Crystals that contain germanium: locating a crystal with a chosen longitudinal speed of sound

We look among 11 crystals that contain germanium for one with a longitudinal speed of sound of 6.25 km/s, within 0.10 km/s. The longitudinal speed of sound is calculated for one candidate at a time, with MACE-MPA-0 in MACE.

We already know the mean atomic mass of all candidates. The table shows it.

```
candidate            mean atomic mass (u)
SiGe3Sn4N8 (P1)                      52.1
Pt2SiGe (P4mm)                      122.7
Si5Ge3 (P-43m)                       44.8
Si3Ge3N8 (R3)                        29.6
HfCo6Si3Ge3 (P-6m2)                  64.2
PdPt5Si5Ge (Pmm2)                   107.9
Zn6GeO7 (C2/m)                       41.2
SiGeSn2 (P2_1/m)                     84.5
Ge3Te2S (I4/mmm)                     84.2
Co4PtGe (P-6m2)                      83.9
Ge4TeSeS2 (C2/m)                     70.2
```

Among crystals that contain germanium, those with a higher mean atomic mass mostly have a lower longitudinal speed of sound, according to earlier results. The search uses this trend. A first calculation, for PdPt5Si5Ge, gives 4.66 km/s. Since this is too low, a crystal with a lower mean atomic mass is taken next: Co4PtGe, with a mean atomic mass of 83.9 u, which gives 4.97 km/s. Since the value is too low, we try HfCo6Si3Ge3. Its mean atomic mass of 64.2 u is lower. The result is 6.32 km/s. This crystal matches the target of 6.25 km/s. No further candidates are needed.